**Tuning the band gap of ZrTi3O8 (C222) by biaxial strain in the (010) plane**

We ask at which biaxial strain in the (010) plane the band gap of ZrTi3O8 (C222) reaches 2.183 eV, within 0.010 eV, and answer with PBE calculations in the unnamed plane-wave code. Runs are available at 0, +0.8, +1.6 and +2.4 % and at no other setting.

A first calculation at +1.6 % gives 2.120 eV.
This is too low, and one run does not show which way to go, so we try 0 % next. It gives 2.258 eV.
A straight line through the two latest points meets the target near +0.87 %. At +0.8 %, the closest available setting, we obtain 2.186 eV.
This is within the tolerance, so the search ends.